# Search over biaxial strain in the (10-10) plane for a target minimum direct gap of Al5GaN6 (P31m)

Search over biaxial strain in the (10-10) plane for Al5GaN6 (P31m). Target minimum direct gap: 3.736 eV within 0.020 eV. Each run is a PBE+D3(BJ) calculation in CP2K 2026.2. The crystal structures were relaxed beforehand with LDA. The available settings are -1, 0, +1 and +2 %. No others can be run.

First setting 0 %. The value comes out as 4.031 eV. The value lies above the target. A second run at −1 % should show the direction. It gives 4.099 eV. That step went the wrong way. Turning back to +1 % gives 3.946 eV. The change was in the right direction. A further step to +2 % gives 3.734 eV. This lies within the tolerance. The search ends.